I searched for the biaxial strain in the (001) plane that gave Ga2BP3 (Imm2) a volume per atom of 16.205 Å³ within 0.060 Å³, calculating each setting with PBEsol in the unnamed code. Only the settings -3, -1.5, 0, +1.5 and +3 % were available for runs, so I could not check anything in between.

I started at 0 %, which gave 16.867 Å³. Since stretching a crystal usually gives it more volume and the current value was too high, the next run went to −3 %. That run gave 16.218 Å³. That was within the tolerance of the target, so the search stopped there.